# Tuning the volume per atom of AlN (rock salt) through the strain along [001] under uniaxial stress

We searched for the strain along [001] under uniaxial stress that gave AlN (rock salt) a volume per atom of 8.211 Å³, within 0.006 Å³. The calculations used PBEsol in ABINIT 10.8.3. The available settings were -1.5, -0.75, 0, +0.75 and +1.5 %. No others could be used.

First we tried 0 %. That gave 8.267 Å³.

We had a value that was too high. The physics was clear: stretching a crystal usually gives it more volume. So -0.75 % came next. Its result was 8.238 Å³.

A straight line through the last two runs reached the target at about -1.45 %. The nearest available setting was -1.5 %. It gave 8.209 Å³.

That fell within the tolerance. No further run was needed.